Among 10 crystals that contain niobium, we seek one with a density of states near the Fermi level of 0.364 states/eV per atom within 0.020 states/eV per atom. The density of states near the Fermi level is calculated for one candidate at a time with MS2 in VASP. Prior to these calculations, all structures had been relaxed using PBEsol. The mean atomic mass of each candidate, already known, is listed below.

```
candidate           mean atomic mass (u)
Ba2TiNbO6 (P4/mmm)                    51
NbCrWN3 (Imm2)                        62
Nb2VC (P6_3/mmc)                      62
BaNbMnBi2 (I-4m2)                    141
Ta2NbSi3Ge3 (C2)                      84
HfNb2C (P6_3/mmc)                     94
Zr2NbV2Re (C2/m)                      94
ZrNb2IrSi4 (Pm)                       73
TiNbSi4 (Amm2)                        42
BaNbMnAs2 (I-4m2)                     87
```

Within crystals that contain niobium, a higher mean atomic mass has mostly been found together with a higher density of states near the Fermi level in previous results, and this observation informs which candidate is examined next.

1. The search starts with Zr2NbV2Re, which gives 1.062 states/eV per atom.
2. The result being too high, the search proceeds to Ba2TiNbO6, whose mean atomic mass of 51 u is lower. It returns 0.202 states/eV per atom.
3. The value lies below the target. The next candidate, ZrNb2IrSi4, has a higher mean atomic mass of 73 u and gives 0.538 states/eV per atom.
4. With the result too high, NbCrWN3 is selected for its lower mean atomic mass (62 u). Its calculated value is 0.351 states/eV per atom.

Accordingly, this is the crystal in question, and the search ends here.